**A worked search: band gap across crystals of space group P3m1**

We have 11 crystals of space group P3m1 and want one whose band gap is 0.50 eV, give or take 0.05 eV. The band gap is calculated with Elk 10.4.9 at the PBEsol level, one crystal at a time. Before these calculations, the crystal structures were relaxed with a different method, PBE. Before we start, here is the mean atomic mass of each candidate, which is known in advance.

| candidate | mean atomic mass (u) |
|---|---|
| Cd4SeS3 | 78 |
| In3As2P | 88 |
| AlGa3Sb4 | 90 |
| Al3As2P | 44 |
| Al3SbAs2 | 59 |
| Ge3Sn | 84 |
| In3SbAsP | 95 |
| LiCuCl2 | 35 |
| ZrHfCN | 74 |
| MgZnSe2 | 62 |
| Ga3As2P | 65 |

In earlier results for crystals of space group P3m1, the mean atomic mass and the band gap mostly move in opposite directions, with a higher mean atomic mass going with a smaller band gap. This tells us which candidate to pick.

The first candidate is AlGa3Sb4. Its band gap comes out as 0.00 eV.

Too low. Following the rule of thumb, we move to a lower mean atomic mass and try ZrHfCN (74 u), which gives 0.00 eV.

We are below the target, so we go to Al3SbAs2, whose mean atomic mass is lower at 59 u. This gives 0.52 eV.

That is close enough to the target of 0.50 eV, so the search ends with this crystal.